## Dependence of the maximum zone-centre phonon frequency without LO shift of SnO2 (rutile) on pressure

For SnO2 (rutile), the pressure is varied until the maximum zone-centre phonon frequency without LO shift is within 4.0 cm⁻¹ of 775.8 cm⁻¹. All runs use MACE-MPA-0+D3(BJ) in MACE. No runs are provided outside the set 0, 4, 8 and 12 GPa.

Run 1: 0 GPa, result 726.6 cm⁻¹. 4 GPa is run second. The first run used an extreme setting and gave too low a value, which leaves only settings on one side. The value for 4 GPa is 753.4 cm⁻¹. The last two runs, joined by a straight line, give an estimate of 7.3 GPa. At 8 GPa, the nearest setting available, the result is 778.2 cm⁻¹. The result matches 775.8 cm⁻¹ within the tolerance. The search ends after three runs.